**Matching a target volume per atom within a set of crystals of three elements**

This page tracks a search through 12 crystals of three elements for a volume per atom of 28.15 Å³ within 0.60 Å³, with each candidate calculated separately in VASP at the PBE+U level. We already have the mean atomic mass for all candidates, and it is listed here.

| candidate | mean atomic mass (u) |
|---|---|
| Ba2MnO3 (C2/c) | 63 |
| Li2Eu2Fe15 (R-3m) | 61 |
| Gd3In4Si (I4/mcm) | 120 |
| SrMn2F8 (I422) | 32 |
| Gd4Co7Ge6 (Im-3m) | 87 |
| Gd3TiCo (C2/m) | 116 |
| RbNiF3 (cubic perovskite) | 40 |
| Gd5NiBi3 (P6_3/mcm) | 164 |
| Sr4VO6 (R-3c) | 45 |
| V5AgO8 (Pmna) | 35 |
| EuIr4B4 (P4_2/n) | 107 |
| EuY2Ni (Pnma) | 97 |

Earlier results for crystals of three elements show that those with a higher mean atomic mass mostly have a larger volume per atom, and this guides which candidate to try next.

Starting with Ba2MnO3, the volume per atom is 18.47 Å³. Below target. The next choice is Gd3In4Si, with a higher mean atomic mass of 120 u. Its result is 25.61 Å³. Below target. A candidate with a higher mean atomic mass is taken: Gd5NiBi3, mean atomic mass = 164 u, giving 27.93 Å³. This crystal meets the tolerance, and the search closes after three runs.